The biaxial strain in its plane at which SnSe2 (single layer) reaches a chosen maximum zone-centre phonon frequency without LO shift

We look for the biaxial strain in its plane that brings the maximum zone-centre phonon frequency without LO shift of SnSe2 (single layer) to 242.6 cm⁻¹, allowing a deviation of 1.0 cm⁻¹. Each run uses PBE in CP2K 2026.2. Only the settings 0, +1.5, +3 and +6 % are available for the runs, so the answer has to be one of these.

Starting at 0 %, we obtain 249.5 cm⁻¹. Next comes +3 %, which gives 236.2 cm⁻¹. It is chosen because the first run, made at the extreme setting, gave a value that was too high, so only settings on the opposite side are left to try. A linear estimate based on the last two runs gives about +1.6 %. Running at the nearest setting, +1.5 %, yields 242.9 cm⁻¹. This is within the tolerance of the target, so the search ends here.